# Worked example: which of the crystals of three elements has the wanted effective electron mass

Exercise: search 12 crystals of three elements for an effective electron mass of 0.25 mₑ. The tolerance is 0.02 mₑ. We calculate one candidate at a time with optB88-vdW in CP2K. The geometries used here come from an earlier relaxation with r2SCAN.

We already know the band gap for every candidate from earlier calculations. They are collected in the following table.

\begin{tabular}{lr}
\hline
candidate & band gap (eV) \\
\hline
Al5GaSb6 (Cm) & 0.90 \\
NaLi2C3 (Imm2) & 3.59 \\
Ga2InP3 (P3m1) & 0.81 \\
HfSnS4 (Imma) & 0.37 \\
ZnCd4Te5 (R3m) & 0.64 \\
AlGa4N5 (R3m) & 2.05 \\
ZrSiC2 (P6\_3mc) & 0.88 \\
Al5GaAs6 (Cm) & 1.51 \\
Sc4InN5 (I4/m) & 0.99 \\
Na2PdC2 (P-3m1) & 0.82 \\
Cs7KF8 (Fm-3m) & 5.35 \\
NaSbO3 (Cmcm) & 1.09 \\
\hline
\end{tabular}

Earlier results give us a guide for crystals of three elements. The band gap and the effective electron mass mostly rise together in them. So a larger band gap points to a larger effective electron mass. Step 1: calculate Al5GaAs6. The result is 0.12 mₑ. Too low. Next comes AlGa4N5, with a larger band gap of 2.05 eV. It yields 0.19 mₑ. We are below the target. We therefore move to a larger band gap. The candidate NaLi2C3 has 3.59 eV and gives 0.79 mₑ. Consider the range that the search rule and the earlier results allow. The wanted band gap lies between 2.05 eV and 3.59 eV. We check the untried candidates against this range. None of them falls inside it. The best result remains 0.19 mₑ, obtained for AlGa4N5.